# Finding the strain along [001] under uniaxial stress that gives Al3InN4 (I4/mmm) a chosen mean nearest-neighbour distance

The task is to find the strain along [001] under uniaxial stress at which Al3InN4 (I4/mmm) has a mean nearest-neighbour distance of 2.026 Å, to within 0.002 Å. The calculations use PBEsol in VASP 6.6.1. Only the following settings are available for runs: -1.2, 0, +1.2 and +2.4 %.

The run at +2.4 % comes first and gives 2.073 Å. Here stretching a crystal usually moves its atoms apart. With the value so far too high, that places the next run at +1.2 %, and the result there is 2.066 Å. The last step went the right way but not far enough, so we go further, to 0 %. This gives 2.046 Å. From a straight line through the last two points we estimate -1.2 %. The closest setting available is -1.2 %, giving 2.026 Å. Since this is within the tolerance, the search is finished after four runs.